We searched for the thickness of a film with (10-10) faces that brought the band gap of CdSe (wurtzite) to 0.919 eV, within 0.020 eV, using PBEsol calculations in the unnamed plane-wave code. Runs were limited to 7.4, 11.2, 14.9 and 18.6 Å, and the answer was sought among these settings only.

At 14.9 Å, the first calculation gave 1.010 eV.

This came out too high, but one run alone did not show the direction, so a second run followed at 18.6 Å, giving 0.922 eV. The value fell within the tolerance around the target of 0.919 eV, which ended the search.